There are 8 films that contain titanium to choose from. We want one with an ionisation energy of 5.679 eV, give or take 0.060 eV. Each candidate is calculated in turn with PBE+U in SIESTA 5.4.2. A separate method, PBE, was used earlier to relax the crystal structures.

Earlier calculations supply one number per candidate: its band gap. The table gives these numbers.

| candidate | crystal structure | film | band gap (eV) |
|---|---|---|---|
| HfTiO4(100) | P2_1 | 9.9 Å | 2.6 |
| Sr2HfTiO6(100) | I4/m | 11.3 Å | 3.2 |
| ZrTiO4(100) | Pmn2_1 | 5.9 Å | 4.1 |
| SrTiO3(100) | I4/mcm | 11.1 Å | 2.8 |
| TiZnO3(010) | Pna2_1 | 10.2 Å | 2.9 |
| MgTiO3(100) | C2/m | 19.0 Å | 3.6 |
| Mg2Ti3O8(100) | C2/m | 14.6 Å | 3.0 |
| TiGe2O6(001) | C2 | 17.6 Å | 3.9 |

For films that contain titanium, earlier results point one way. When the band gap is larger, the ionisation energy is mostly higher too. That helps decide which candidate to try.

We start with ZrTiO4(100). The result is 7.270 eV.

Too high. Mg2Ti3O8(100) has a smaller band gap, namely 3.0 eV, so it comes next. It gives 5.679 eV.

So the search has found its crystal. It took two runs.